Searching crystals that contain sulfur for a crystal with the wanted density

The question is which of 9 crystals that contain sulfur has a density of 3.91 g/cm³, within 0.04 g/cm³. I calculate the density with GAM in VASP, one candidate at a time.

For each candidate, the mean atomic mass is already known. The table gives it.

| candidate | structure | mean atomic mass (u) |
|---|---|---|
| Sc2S3 | C2/m | 37 |
| AlCuS2 | P6_3/mmc | 39 |
| CaMg2S3 | P-3m1 | 31 |
| Mg4Se3S | P-43m | 46 |
| LiIn2AgS4 | I-4 | 59 |
| BeCuS2 | P-4m2 | 34 |
| Ca2Mg4TeS5 | C2/m | 39 |
| Be3CuS4 | P-43m | 27 |
| In2CuAgS4 | I-4 | 66 |

The choice follows a trend from earlier results for crystals that contain sulfur: a higher mean atomic mass mostly comes with a higher density.

1. In2CuAgS4 goes first, at 4.48 g/cm³.
2. Too high, so I move to a lower mean atomic mass. LiIn2AgS4 has 59 u and comes out at 3.91 g/cm³.

This meets the target 3.91 g/cm³ within the tolerance, and the search ends with this crystal.